At which strain along [11-20] under uniaxial stress does the volume per atom of Si8GeC (R3m) reach 18.34 Å³, within 0.02 Å³? Calculations with PBEsol in SIESTA answer this. Calculations can be done for -4.5, -3, -1.5 and 0 % and for no other setting.

We start at -3 %. The result is 18.19 Å³.
The value so far is too low. We know that stretching a crystal usually gives it more volume. This points to 0 % as the next setting. It gives 18.50 Å³.
A linear estimate from the last two runs points to about -1.5 %. We run at -1.5 %, the closest setting available. The result is 18.35 Å³.
This is close enough to the target of 18.34 Å³. The search is complete.